**Searching films with (11-20) faces for a target electron affinity**

Among 11 films with (11-20) faces, we search for an electron affinity of 3.977 eV, with a tolerance of 0.030 eV. The electron affinity is calculated for one candidate after another, with PW91 in VASP. The structures used here come from an earlier relaxation with PBEsol.

Below is the band gap of each candidate. These numbers are from earlier calculations.

\begin{tabular}{lrrr}
\hline
candidate & crystal structure & film & band gap (eV) \\
\hline
Si(11-20) & P6\_3/mmc & 9.6 Å, H-capped & 1.35 \\
GaInSbAs(11-20) & R3m & 8.6 Å & 0.79 \\
AlGa4Sb5(11-20) & R3m & 8.7 Å & 0.59 \\
TaGe2Sb(11-20) & R3m & 3.7 Å & 0.51 \\
Pb3TeSeS(11-20) & P3m1 & 8.7 Å & 1.09 \\
AlAgO2(11-20) & P6\_3/mmc & 7.2 Å & 1.55 \\
Zn2HgTe2Se(11-20) & P3m1 & 8.6 Å & 1.29 \\
CdHgTeS(11-20) & P3m1 & 4.4 Å & 1.97 \\
ZnCdSeS(11-20) & R3m & 8.1 Å & 1.83 \\
GaInSb2(11-20) & P3m1 & 8.9 Å & 0.93 \\
AgInTe2(11-20) & R3m & 9.2 Å & 0.71 \\
\hline
\end{tabular}

The choice was guided by earlier results for films with (11-20) faces. In that group, those with a larger band gap mostly have a smaller electron affinity.

The search begins with Si(11-20). Its electron affinity is 3.489 eV. The value is too low, so the next crystal needs a smaller band gap. We try TaGe2Sb(11-20) (0.51 eV) and get 4.379 eV. A linear estimate from the last two results gives a band gap of about 0.89 eV. GaInSb2(11-20) is the closest of the remaining candidates, with 0.93 eV. It gives 3.861 eV. We draw a straight line through the last two results. It meets the target at a band gap of about 0.84 eV. The nearest remaining crystal is GaInSbAs(11-20) (0.79 eV). Its result is 3.986 eV. It meets the target within the tolerance. The search needed four runs to find this crystal.